For Bi3SbTe6 (Pm) we are looking for the strain along [100] under uniaxial stress that gives a uniaxial stress of -0.62 GPa, with a tolerance of 0.10 GPa. The calculations use rev-vdW-DF2 in VASP. Keep in mind that runs are possible only at -2.4, -1.2, +1.2 and +2.4 %, and at no other setting.

First we try +1.2 %. The result is 0.55 GPa.

The value so far is too high. We know that more stretching needs more tensile stress, so the next setting should be on the side this points to. That is -2.4 %, and it gives -1.11 GPa.

If we draw a straight line through the last two points, it hits the target near -1.3 %. So we run at -1.2 %, the closest available setting, and get -0.55 GPa.

That is within the tolerance of the target, so the search ends here.